Question: at which biaxial strain in the (10-10) plane does the volume per atom of WMoN2 (P3m1) reach 12.20 Å³, within 0.01 Å³? Answered with revPBE calculations in SIESTA. Runs are limited to -2, -1, 0, +1 and +2 %.

First run at 0 %: 12.00 Å³. The value so far is too low. Since stretching a crystal usually gives it more volume, the next setting is +2 %, which gives 12.19 Å³. This meets the target within the tolerance, and no further runs are needed.